Out of 15 crystals that contain beryllium, I want one whose mean nearest-neighbour distance comes to 2.57 Å within 0.03 Å. The calculations use PBE in GPAW, and I do them for one candidate at a time.

The mean atomic mass of each candidate is known in advance, as listed here.

```json
[
  {"candidate": "BeO", "structure": "wurtzite", "mean atomic mass (u)": 12.51},
  {"candidate": "LiBeAs", "structure": "P6_3/mmc", "mean atomic mass (u)": 30.29},
  {"candidate": "BeBr2", "structure": "P3_121", "mean atomic mass (u)": 56.27},
  {"candidate": "BeSiN2", "structure": "Pna2_1", "mean atomic mass (u)": 16.28},
  {"candidate": "Be2B", "structure": "antifluorite", "mean atomic mass (u)": 9.61},
  {"candidate": "Zn6BeCdS8", "structure": "P-42m", "mean atomic mass (u)": 48.14},
  {"candidate": "BeGeAs2", "structure": "I-42d", "mean atomic mass (u)": 57.87},
  {"candidate": "BeCd2Se2S", "structure": "Imm2", "mean atomic mass (u)": 70.64},
  {"candidate": "La2Be3As2P2", "structure": "Amm2", "mean atomic mass (u)": 57.41},
  {"candidate": "BeF2", "structure": "P3_121", "mean atomic mass (u)": 15.67},
  {"candidate": "BeAgAs", "structure": "P6_3/mmc", "mean atomic mass (u)": 63.93},
  {"candidate": "Be2Ge", "structure": "antifluorite", "mean atomic mass (u)": 30.22},
  {"candidate": "Sc2BeP2S", "structure": "P-6m2", "mean atomic mass (u)": 32.16},
  {"candidate": "BeCdSeS", "structure": "P3m1", "mean atomic mass (u)": 58.11},
  {"candidate": "BePt2Si", "structure": "Heusler", "mean atomic mass (u)": 106.81}
]
```

Earlier results for crystals that contain beryllium show that those with a higher mean atomic mass mostly have a larger mean nearest-neighbour distance. I used this to guide the choice.

1. I began with Zn6BeCdS8. Its mean nearest-neighbour distance comes out as 2.30 Å.
2. Since the result is below the target, I picked a crystal with a higher mean atomic mass: BeAgAs, at 63.93 u. It gives 2.47 Å.
3. A straight line through the last two results puts the target at a mean atomic mass of about 73.22 u. Of the remaining candidates, BeCd2Se2S comes nearest (70.64 u), and it gives 2.35 Å.
4. With BeCd2Se2S the result moved away from the target. So mean atomic mass alone does not settle it, and I continue. Since the result is below the target, I picked a crystal with a higher mean atomic mass: BePt2Si, at 106.81 u. It gives 2.57 Å.

That is within tolerance of the target, so this is the crystal the search was for.